# Crystals that contain selenium and their band gaps: finding a match

So here's the problem: of 10 crystals that contain selenium, which one has a band gap of 0.514 eV, to within 0.030 eV? We'll compute the band gap one candidate at a time, with SCAN in VASP 6.6.1. Before these calculations, the crystal structures had already been relaxed with r2SCAN. For each candidate the mean atomic mass is already available, as listed below.

| candidate | structure | mean atomic mass (u) |
|---|---|---|
| BaMoSe4 | I4_1/a | 91.53 |
| Cd2Hg2Te3Se | Cm | 135.97 |
| ZnHgTeSe | P3m1 | 118.14 |
| HfTi3Se8 | C2/m | 79.49 |
| Cs2SeBr6 | Fm-3m | 91.58 |
| Cd4TeSe2S | Cm | 95.91 |
| BiPSe4 | Cmcm | 92.64 |
| Cd2TeSe | R3m | 107.85 |
| HgSe | zinc blende | 139.78 |
| BiSbSe4 | Cmcm | 107.77 |

For crystals that contain selenium, the mean atomic mass and the band gap have mostly moved in opposite directions in earlier results: a higher mean atomic mass, a smaller band gap. That tells us where to look next. Let's begin with BaMoSe4. Its band gap is 0.790 eV. The value is above the target, so we move to BiPSe4, with its higher mean atomic mass of 92.64 u. It gives 0.643 eV. We're over the target, so the next candidate should have a higher mean atomic mass. Cd4TeSe2S has 95.91 u, and it comes out at 0.650 eV. The rule of thumb doesn't hold for Cd4TeSe2S: the result got further from the target, so other things matter besides the mean atomic mass. Since that's too high, we look for a higher mean atomic mass. For BiSbSe4 the mean atomic mass is 107.77 u, and the result is 0.494 eV. This is close enough to the target of 0.514 eV, so the search can stop with this crystal.